Search over share of Sr replaced by Ba for a target Poisson's ratio of Sr (bcc)

The task was to determine at which share of Sr replaced by Ba Sr (bcc) has a Poisson's ratio of 0.2286 to within 0.0020. I answered it with PBE runs in the unnamed plane-wave code. The available settings are limited to 0, 25, 50, 75 and 100 %, and I have no runs at any other value.

Starting point: 75 %, result 0.2538. The value is above the target. To find the direction, I tried 50 %, which gave 0.2672. The direction was wrong, so the next run was at 100 %. It gave 0.2298. The result lies within the tolerance of the target, so no further runs are needed.